## Search among crystals that contain tin for a target longitudinal speed of sound

The task is to find which of 8 crystals that contain tin has a longitudinal speed of sound of 6.243 km/s, to within 0.100 km/s. The longitudinal speed of sound is calculated for one candidate at a time with MACE-MPA-0 in MACE.

Earlier calculations give the following values of mean nearest-neighbour distance for the candidates.

| candidate | structure | mean nearest-neighbour distance (Å) |
|---|---|---|
| Ti3Fe3Sn2 | P-6m2 | 2.6312 |
| InCuSn2 | P-6m2 | 2.7867 |
| Cu3Au5Sn8 | C2/m | 2.7305 |
| Ba2TiSnO6 | P4/mmm | 2.1955 |
| SiSn3O8 | C2 | 1.9062 |
| NaSn2BiO6 | C2/m | 2.0743 |
| YMn6Ge5Sn | P-6m2 | 2.5928 |
| Ba2CaSn3O9 | P4/mmm | 2.2312 |

In crystals that contain tin, earlier calculations show the longitudinal speed of sound tending to be lower when the mean nearest-neighbour distance is larger. Candidates are chosen with this in mind.

1. Ba2TiSnO6 was calculated first and gives 6.407 km/s.
2. The value exceeds the target. We therefore moved to Ba2CaSn3O9, whose mean nearest-neighbour distance is larger at 2.2312 Å, and obtained 6.243 km/s.

This is the crystal sought, and the search ends after two runs.